Goal: the share of Pt replaced by Zn at which the density of states near the Fermi level of TaPt3 (Pmmn) reaches 0.453 states/eV per atom, within 0.001 states/eV per atom. Calculations with PBEsol in VASP answer this. The available settings are limited to 0, 4.17, 8.33 and 16.67 %.

The first result, at 16.67 %, is 0.450 states/eV per atom.

Since the first run, at an extreme setting, came out too low, settings on only one side are left. Next: 8.33 %, giving 0.453 states/eV per atom. This is close enough to the target, and the search ends after two runs.